At which biaxial strain in the (001) plane does the mean nearest-neighbour distance of YNbSi2O8 (I-4) come to 1.7265 Å, give or take 0.0010 Å? We answer this with SevenNet-l3i5 runs in SevenNet. The available settings are limited to -3.6, -2.4, -1.2 and 0 %, and the answer must be sought among these.

We started at 0 % and got 1.7519 Å. With the value too high and knowing that stretching a crystal usually moves its atoms apart, we step over to -1.2 %. That run gives 1.7432 Å. Drawing a straight line through the last two points puts the target near -3.5 %. So next is -3.6 %: 1.7267 Å. Close enough to 1.7265 Å, so we're done.